## Searching among crystals of space group R-3c for a crystal with a chosen band gap

Calculations at the rev-vdW-DF2 level in VASP 6.6.1 are used here to find, one by one, which of 12 crystals of space group R-3c has a band gap of 4.649 eV, within 0.200 eV. Earlier calculations already provide mean nearest-neighbour distance for all candidates, summarised in this table.

```
candidate  mean nearest-neighbour distance (Å)
B2S3                                      1.82
B2Te3                                     2.18
IrTe6Cl3                                  2.73
B2SbN3                                    1.59
AlB2N3                                    1.52
IrTe6Br3                                  2.77
CO2                                       1.17
B2O3                                      1.37
B2Se3                                     1.97
InB2N3                                    1.57
ScB2N3                                    1.56
IrTe6I3                                   2.82
```

Guiding the choice is a rule from earlier results for crystals of space group R-3c: as mean nearest-neighbour distance rises, band gap mostly falls.

The first candidate is B2SbN3, with a band gap of 0.000 eV. The value lies below the target. A candidate with a smaller mean nearest-neighbour distance is needed. CO2, at 1.17 Å, gives 6.430 eV. Joining the last two results by a straight line gives a mean nearest-neighbour distance of about 1.29 Å. B2O3, with 1.37 Å, is nearest among those left and yields 4.576 eV. This crystal is the one that was looked for, and the search ends here.